# Screening films that contain tellurium by ionisation energy

Candidates from a set of 15 films that contain tellurium are calculated one at a time with PBEsol in VASP 6.6.1, until one shows an ionisation energy of 5.104 eV within 0.040 eV. Earlier calculations report the band gap of all candidates, and the table below summarises these values.

```
candidate          crystal structure    film  band gap (eV)
AlAuTe2(11-20)                   R3m   4.5 Å           1.95
Cd5Te4Se(100)                  I-4m2   9.1 Å           1.31
HgCdTe2(100)                  Pmn2_1   6.9 Å           1.43
Pb3TeSe2(001)                   Immm  13.2 Å           0.74
GeTe(11-20)                      R3m   4.2 Å           0.38
SnPb4Te4Se(11-20)                R3m   4.5 Å           1.05
Ge2TeS(010)                       Cm   8.0 Å           0.73
Zn2Cd2TeS3(11-20)               P3m1   8.1 Å           1.54
Hg5Te4S(100)                    Imm2   6.8 Å           0.77
CdSnTe2(11-20)                  R-3m   4.4 Å           0.78
GeSnTeSe(11-20)                  R3m   6.3 Å           0.33
HgPbTeS(11-20)                   R3m   9.6 Å           1.12
Ge2SnTe2Se(11-20)               P3m1   6.3 Å           0.36
CdHg4Te5(100)                  I-4m2   4.6 Å           1.34
Zn2TeSe(100)                  Pmn2_1   8.3 Å           2.09
```

For films that contain tellurium, earlier results link a larger band gap to a higher ionisation energy in most cases, which directs the search. The search begins with Zn2TeSe(100), which yields 5.570 eV. Being above the target, this points to a crystal with a smaller band gap, and CdHg4Te5(100), at 1.34 eV, yields 5.082 eV. This crystal is the one sought, and the search ends.